Calculations with r2SCAN+D4 in VASP are used to search 11 crystals of space group Cm that contain sulfur for one whose band gap comes to 0.36 eV, allowing a deviation of 0.03 eV, with one candidate calculated at a time. Before these calculations were carried out, the crystal structures had been relaxed with a different method, PBE+D3(BJ). Each candidate's mean atomic mass is available beforehand and is given in the following table.

```
candidate      mean atomic mass (u)
Bi2Sb2Te2Se3S                 118.6
In3TeSeS                       97.2
Sb4TeSe3S2                     91.6
Bi3Sb3Te6SeS2                 126.7
Ga2In4Se5S                     85.5
Sb4SeS5                        72.6
In4Se3S                        91.0
Sb4Te3S3                       96.6
GaIn3Se3S                      85.4
Bi3Sb3Te6Se2S                 129.9
Sb4Te2Se3S                    101.1
```

The choice of candidates is guided by earlier results for crystals of space group Cm that contain sulfur, in which the band gap is mostly smaller where the mean atomic mass is higher.

The first candidate is Bi2Sb2Te2Se3S, and its band gap is calculated to be 0.23 eV.

The result is too low, so a candidate with a lower mean atomic mass is needed, and Sb4Te2Se3S, at 101.1 u, gives 0.23 eV.

Since this is too low, a crystal with a lower mean atomic mass is taken next: Sb4TeSe3S2, with a mean atomic mass of 91.6 u, which gives 0.35 eV.

This crystal is therefore the one that was sought, and the search ends here.